Candidates among cadmium-doped crystals for a chosen substitution energy

The aim is to find which of 14 cadmium-doped crystals has a substitution energy of 8.4 eV, to within 0.3 eV. The substitution energy is calculated for one candidate at a time with r2SCAN in VASP.

Previously calculated values of the distance to the site's neighbours are as follows for each candidate.

| candidate | crystal structure | defect | mean distance to neighbours (Å) |
|---|---|---|---|
| Na2SO4 | Fddd | Cd-doped, cell of 28 atoms | 2.609 |
| AlPt3 | Cu3Au type | Cd-doped, cell of 32 atoms | 2.822 |
| InSb | zinc blende | Cd-doped, cell of 32 atoms | 2.808 |
| LiGaTe2 | I-42d | Cd-doped, cell of 40 atoms | 2.814 |
| TlBiSeS | R3m | Cd-doped, cell of 28 atoms | 2.887 |
| Ba2AlSbO6 | Fm-3m | Cd-doped, cell of 40 atoms | 2.159 |
| Zn3SeS2 | P3m1 | Cd-doped, cell of 36 atoms | 2.563 |
| ZnPd6Pb | P4/mmm | Cd-doped, cell of 32 atoms | 2.829 |
| MgZnAg6 | P4/mmm | Cd-doped, cell of 32 atoms | 2.927 |
| Na2TaO3 | C2/m | Cd-doped, cell of 36 atoms | 2.428 |
| Sc2Si2O7 | Fd-3m | Cd-doped, cell of 44 atoms | 2.138 |
| Al2Ga3InN6 | P3m1 | Cd-doped, cell of 48 atoms | 2.172 |
| AlGa2Sb2As | P3m1 | Cd-doped, cell of 24 atoms | 2.715 |
| AlCo | CsCl type | Cd-doped, cell of 32 atoms | 2.534 |

Earlier results for cadmium-doped crystals show that those with a larger distance to the site's neighbours mostly have a lower substitution energy, which guides the choice of candidate. Cd-doped AlPt3 is tried first and gives 2.1 eV. Too low, so Cd-doped Sc2Si2O7 is chosen next for its smaller distance to the site's neighbours of 2.138 Å. Its result is 8.4 eV. This crystal is therefore the one that was looked for, and no further candidates need checking.